What biaxial strain in the (110) plane puts the minimum direct gap of Lu2ScInN4 (I-4m2) at 0.359 eV? Within 0.009 eV is good enough. We try settings one by one with PBEsol in VASP. The choices are -2.25, -1.5, -0.75 and 0 %. Those are the only settings we can run.

First run: 0 %. Result: 0.536 eV. The first run used the extreme setting. Its value came out too high. That leaves one direction. We try -0.75 % and get 0.481 eV.

Draw a straight line through the last two runs. It hits the target at about -2.41 %. The nearest setting we can use is -2.25 %. There we get 0.357 eV. That is inside the tolerance. We end the search after three runs.